Which of the crystals that contain nitrogen has the wanted minimum direct gap?

Among 14 crystals that contain nitrogen, one with a minimum direct gap of 1.51 eV, within 0.10 eV, is wanted. The calculations are done with G0W0@r2SCAN in VASP, candidate by candidate. The crystal structures were relaxed beforehand with r2SCAN, a different method from the one used for these calculations. We already have the mean atomic mass for all candidates, as listed below.

| candidate | mean atomic mass (u) |
|---|---|
| YSc2InN4 (C2/m) | 44 |
| Hf2CN4 (P-3m1) | 61 |
| AlGa2N3 (Imm2) | 35 |
| ZnCN2 (R-3m) | 26 |
| AsNO (Cc) | 35 |
| Sc2In2BN5 (R3m) | 40 |
| AlGaIn2N4 (R3m) | 48 |
| GaAl3N4 (P-43m) | 26 |
| GaN (rock salt) | 42 |
| Sc2AlInN4 (C2/m) | 36 |
| Al2Ga3N5 (Imm2) | 33 |
| AlIn2N3 (Imm2) | 50 |
| Ti2CN4 (P-3m1) | 23 |
| AlGa4In3N8 (Pm) | 48 |

In earlier results for crystals that contain nitrogen, the mean atomic mass and the minimum direct gap mostly move in opposite directions, so a higher mean atomic mass points to a smaller minimum direct gap. This guides the choice.

1. The search starts with Ti2CN4, which gives 2.37 eV.
2. Since the result is above the target, we look for a higher mean atomic mass. Al2Ga3N5, at 33 u, gives 4.01 eV.
3. The result for Al2Ga3N5 moved away from the target, against the rule of thumb. So the mean atomic mass is not all that counts. The search goes on. Since the result is above the target, we look for a higher mean atomic mass. AlIn2N3, at 50 u, gives 1.50 eV.

This crystal is the one we were looking for, so the search ends after three runs.